The question for this part of the work was at what pressure the lattice parameter c of NaYS2 (R-3m) comes to 19.64 Å, within 0.02 Å. We answered it with PBEsol calculations in VASP 6.6.1. The calculations could only be carried out at 0, 0.5, 1 and 2 GPa, so the answer has to be read from these settings.

At 0 GPa, the first calculation returned 19.75 Å. The value obtained so far was too high, and since pressure usually shortens the lattice parameters, the search moved to 1 GPa, which gave 19.55 Å. From a linear estimate based on the last two runs we expected the target at about 0.55 GPa, so we ran at 0.5 GPa, the closest setting available, and obtained 19.65 Å. Since this is within the tolerance, the search was complete.